### Finding a target density among crystals that contain vanadium

Among 11 crystals that contain vanadium, we look for a density of 6.14 g/cm³, within 0.10 g/cm³. Calculations with rVV10 in the unnamed code test the candidates one after another.

Each candidate comes with a known mean atomic mass:

| candidate | mean atomic mass (u) |
|---|---|
| VClO (Pmmn) | 34 |
| VSe2 (P6_3/mmc) | 70 |
| TiV3O8 (P2/m) | 27 |
| V3WTe4S4 (P3m1) | 81 |
| VCl2 (CdI2 type) | 41 |
| VTe2 (Pa-3) | 102 |
| VMoSe3S (P3m1) | 69 |
| V2Ge2Te5 (P-3m1) | 98 |
| VMo3Te2S6 (Pm) | 66 |
| TiVTe4 (P2/m) | 102 |
| VW3Se2S6 (P3m1) | 79 |

We can use a trend here. Earlier results for crystals that contain vanadium show that the density is mostly higher where the mean atomic mass is higher. This points to the next candidate.

1. For VSe2, the first candidate, the calculation gives 5.49 g/cm³.
2. Too low. We move to a higher mean atomic mass and pick V3WTe4S4 (81 u). The result is 6.18 g/cm³.

The result matches 6.14 g/cm³ within the tolerance. The search among the crystals stops here.